At which pressure does the basal-plane Drude plasma energy of YC2 (I4/mmm) reach 7.041 eV, within 0.020 eV? Calculations with PBEsol in the unnamed plane-wave code answer this. Only the values 0, 3, 6 and 12 GPa can be sampled in the calculations.

A first run at 0 GPa yields 6.616 eV.
Run one used the outermost setting, and the value came out too low. The remaining settings are all on one side. The search moved to 3 GPa. This run gave 6.739 eV.
From a straight line through the last two points, the target lies at about 10.4 GPa. The run at 12 GPa gives 7.035 eV.
This meets the target of 7.041 eV within the tolerance. The search ends.